This section looks for the strain along [100] under uniaxial stress at which Si3SnO8 (Immm) has a band gap of 4.61 eV. A deviation of 0.01 eV is allowed. The calculations use r2SCAN in VASP. Runs are possible only at the following settings: -2.25, -1.5, -0.75 and 0 %.

The first run, at 0 %, gives 4.52 eV. The first result, taken at the outermost setting, was under the target. The search can only move one way from there, so -0.75 % followed, giving 4.61 eV. This is within the tolerance. The search is complete.